Among 11 crystals of space group Immm, the workflow searches for one with a formation energy of −2.61 eV/atom within 0.10 eV/atom. The formation energy is obtained from PBE calculations in VASP, one candidate at a time. Previous calculations have determined the mean nearest-neighbour distance of each candidate. These values are collected in the table below.

```
candidate    mean nearest-neighbour distance (Å)
Ta4Al8Cu3Pt                                2.706
W3MoSi8                                    2.607
Ge2SnSe3                                   2.843
Hf2SiGeO8                                  1.886
Ge7Se5S2                                   2.769
Ta3W2C5                                    2.210
LaMg2                                      3.246
Ta3CrO8                                    2.011
Al2Ni                                      2.552
PdPb2O3                                    2.213
Y2AlN3                                     2.243
```

For crystals of space group Immm, earlier results indicate that the formation energy is mostly higher where the mean nearest-neighbour distance is larger. The search uses this to decide which candidate to try.

1. The first crystal to be calculated is Y2AlN3, and the result is −1.31 eV/atom.
2. Since the value is too high, a candidate with a smaller mean nearest-neighbour distance is chosen next. This is Hf2SiGeO8, whose mean nearest-neighbour distance is 1.886 Å, and its result is −2.72 eV/atom.
3. By a straight line through the two latest results, the target lies near a mean nearest-neighbour distance of 1.914 Å. So next is Ta3CrO8, at 2.011 Å: −2.55 eV/atom.

This crystal is the one that was looked for, so the search ends here.